# Finding a target effective electron mass among crystals that contain oxygen

The goal is to find, among 11 crystals that contain oxygen, one with an effective electron mass of 0.44 mₑ ± 0.02 mₑ. Each candidate is calculated with revPBE in FLEUR. Structures come from an earlier relaxation with PBEsol. Earlier calculations give the following values of minimum direct gap for the candidates.

\begin{tabular}{lr}
\hline
candidate & minimum direct gap (eV) \\
\hline
ScAl2InO6 (P-3m1) & 3.26 \\
HfSiSn2O8 (Cmmm) & 2.34 \\
KTaO3 (cubic perovskite) & 2.86 \\
GeSnCO (R3m) & 1.65 \\
BaSrHf2O6 (Fm-3m) & 3.82 \\
Cu4SO (P-43m) & 1.17 \\
MgCdSn2O6 (R3) & 1.99 \\
HfO2 (P2\_1/c) & 4.18 \\
TiO2 (I4\_1/amd) & 2.50 \\
Ag4SO (P-43m) & 0.90 \\
SrTi2PbO6 (Fm-3m) & 2.01 \\
\hline
\end{tabular}

The choice of candidate follows a trend seen in earlier results for crystals that contain oxygen: a larger minimum direct gap mostly comes with a larger effective electron mass.

Starting with BaSrHf2O6, we obtain an effective electron mass of 0.47 mₑ. Above the target, so the search turns to a smaller minimum direct gap. ScAl2InO6, at 3.26 eV, yields 0.45 mₑ. With this result, the sought crystal is found and the search is complete.